### How to tune the band gap of SiGeN2O (P2_1) through the thickness of a film with (100) faces

For SiGeN2O (P2_1), we want to find the thickness of a film with (100) faces at which the band gap comes to 3.01 eV, within 0.02 eV. We answer this with calculations using PBEsol in VASP 6.6.1. To answer this, we work with a short list of settings: 4.8, 9.6, 14.4 and 19.2 Å. No other settings can be used for the runs.

To start, we run the calculation at 4.8 Å. It gives 2.75 eV. A value that is too low at an extreme setting narrows the search a good deal: only the settings on one side are left. Following this, we move on to 9.6 Å. The calculation gives 2.89 eV. The last step went the right way but not far enough, so the next run is at 19.2 Å, further on. It gives 3.06 eV. Since the target is between what we found at 9.6 Å and at 19.2 Å, we next run at 14.4 Å, which sits between these settings. The result is 3.01 eV. That result lies within the tolerance, and we can stop here. The search took four runs.